The biaxial strain in the (001) plane that gives Ge4Se3S (Pm) a chosen band gap

This entry finds the biaxial strain in the (001) plane at which the band gap of Ge4Se3S (Pm) reaches 0.47 eV, within 0.03 eV. Calculations with rev-vdW-DF2 in VASP 6.6.1 supply each value. Only the settings -2.4, -1.6, -0.8 and 0 % are available for this search.

The first run, at 0 %, gives 0.79 eV. The first result, from a setting at the end of the range, lies above the target. The remaining settings all lie on one side, and the search picks −1.6 % from them. This run returns 0.46 eV. With this result inside the tolerance, the search concludes after two runs.